This exercise finds the biaxial strain in the (0001) plane giving AlGa3O6 (R3) a mean nearest-neighbour distance of 1.9081 Å, within 0.0010 Å. All runs are PET-OMAD-S calculations in UPET. The calculations can be set up for the following settings and no others: -0.8, 0, +0.8 and +1.6 %.

A first run at -0.8 % returns 1.8995 Å. The value so far is too low. Since stretching a crystal usually moves its atoms apart, the next run uses +0.8 %. It gives 1.9159 Å. Fitting a straight line to the last two results puts the target near +0.04 %. The run at 0 %, the nearest setting, gives 1.9078 Å. The value is close enough to the target, so the search ends after three runs.